The aim is to find, by calculation with PBEsol in SIESTA, the strain along [0001] under uniaxial stress for which the volume per atom of CdZnS2 (R3m) equals 21.96 Å³ within 0.01 Å³. Calculations are available at -2.4, -1.6, -0.8 and 0 % and at no other settings.

Starting at 0 % gives a value of 22.17 Å³.

So far the result is too high. It is known that stretching a crystal usually gives it more volume, and this points the search toward −1.6 %. The value there is 22.03 Å³.

A straight line through the last two runs reaches the target at about −2.40 %. The nearest available setting is −2.4 %, which gives 21.97 Å³.

The run at −2.4 % gives 21.97 Å³, which meets the target. In all, three runs were needed.